# Finding the thickness of a film with (100) faces that gives GeO2 (rutile) a wanted ionisation energy

Using HSE06@PBE in GPAW, we calculate the ionisation energy of GeO2 (rutile) at several values of the thickness of a film with (100) faces until it reaches 9.785 eV, within 0.008 eV. The crystal structures had been relaxed beforehand with a different method, PBE. Calculations are available only at 6.7, 11.2, 15.6 and 20.1 Å, so the answer has to be chosen from among these settings.

The first run, at 15.6 Å, gives 9.649 eV. This is too low, and with a single run it is not clear which way to go, so a second run is made at 20.1 Å. It gives 9.620 eV. This moved away from the target, so we turn round and try 11.2 Å, on the other side, obtaining 9.709 eV. Since the last step helped without reaching the target, we continue in the same direction to 6.7 Å. The result is 9.784 eV. The result agrees with 9.785 eV to within the tolerance, and no further runs are needed.